# Matching a set Debye temperature within a group of crystals of space group Amm2 that contain sulfur

This search covers 8 crystals of space group Amm2 that contain sulfur. The goal is a Debye temperature of 185.8 K, within 4.0 K. Candidates are calculated one at a time with Stillinger-Weber in LAMMPS. The table below lists the mean nearest-neighbour distance of each candidate from earlier calculations.

| candidate | mean nearest-neighbour distance (Å) |
|---|---|
| Cd4Te2SeS | 2.6360 |
| CdHg3TeSeS2 | 2.5843 |
| Zn4TeSeS2 | 2.4197 |
| Cd4TeSeS2 | 2.5763 |
| Hg4TeSeS2 | 2.5865 |
| ZnCdHg2S4 | 2.4414 |
| ZnCd2HgS4 | 2.4400 |
| Zn2Cd2TeSeS2 | 2.4729 |

Earlier results for crystals of space group Amm2 that contain sulfur show a trend. Those with a larger mean nearest-neighbour distance mostly have a lower Debye temperature. We use this to choose the next candidate.

The first calculation is for ZnCdHg2S4. It gives 243.4 K.

The result is above the target. The next candidate should have a larger mean nearest-neighbour distance. We take Cd4TeSeS2, whose mean nearest-neighbour distance is 2.5763 Å. It gives 263.2 K.

Here the rule of thumb does not hold. The result for Cd4TeSeS2 went the wrong way. The mean nearest-neighbour distance is not the only thing that counts. We try further candidates. We are above the target. Next is Hg4TeSeS2, with a larger mean nearest-neighbour distance of 2.5865 Å. Its result is 169.9 K.

Too low. We move to a smaller mean nearest-neighbour distance and choose CdHg3TeSeS2 (2.5843 Å). The result is 188.5 K.

This crystal meets the tolerance. The search ends after four runs.